A search over crystals that contain manganese for a target mean nearest-neighbour distance

The search runs over 11 crystals that contain manganese. The target mean nearest-neighbour distance is 2.54 Å, within 0.02 Å. One candidate at a time gets an r2SCAN calculation in the unnamed code. Before any run, we have the mean atomic mass of each candidate. It is listed below.

| candidate | mean atomic mass (u) |
|---|---|
| Cs2MnS2 (Ibam) | 76.98 |
| MnCr2S4 (spinel) | 41.02 |
| LaMnPO (P4/nmm) | 60.21 |
| LiVMnO4 (Cmcm) | 25.26 |
| MnNi2Sn (Heusler) | 72.76 |
| MnInPd2 (Heusler) | 95.65 |
| MnRu5Sn6 (C2/m) | 106.05 |
| MnAg (CsCl type) | 81.40 |
| MnCoAuGe (F-43m) | 95.87 |
| TiMnRhGe (F-43m) | 69.59 |
| Ti3TaMn4 (Fmmm) | 68.04 |

Here is a rule of thumb for crystals that contain manganese. When the mean atomic mass is higher, the mean nearest-neighbour distance is mostly larger, too. Earlier results support this, and we use it to choose.

The search begins with MnCr2S4. Its mean nearest-neighbour distance is 2.40 Å.

The result is too low, so the next mean atomic mass should be higher. Ti3TaMn4 has 68.04 u. It gives 2.58 Å.

The last two results define a straight line. That line reaches the target near a mean atomic mass of 62.04 u. So we take LaMnPO, at 60.21 u, and get 2.41 Å.

Look at the window first. By our rule and the results, the mean atomic mass we want sits between 60.21 u and 68.04 u. Now look at what is left to try. Nothing untried lands between those two values. The nearest result came from Ti3TaMn4, with 2.58 Å.